### Locating the wanted density among crystals of space group I-4m2

Task: find which of 10 crystals of space group I-4m2 has a density of 1.65 g/cm³, within 0.10 g/cm³. The density is calculated for one candidate at a time with PBE in the unnamed code.

The following table gives the mean atomic mass of every candidate, known in advance.

```
candidate  mean atomic mass (u)
MgH4                       5.67
Ga5As3P2                  63.53
AlGa2As3                  65.20
Ga3B2As5                  60.54
Al2BAs3                   48.26
NaCl                      29.22
Zn3Cd2S5                  58.13
Zn5S3O2                   45.51
NiGe3O4                   42.57
GeSb2Te4                 118.08
```

In earlier results on crystals of space group I-4m2, mean atomic masses and densities mostly rise together, a higher mean atomic mass going with a higher density. The search relies on this.

Run 1: Zn5S3O2, giving 4.54 g/cm³. To lower the result, MgH4 is tried, with a lower mean atomic mass of 5.67 u. It gives 0.92 g/cm³. Since the value is too low, the next candidate is NaCl, whose mean atomic mass is higher (29.22 u). Result: 1.59 g/cm³. With this crystal the target 1.65 g/cm³ is met, and the search ends after three runs.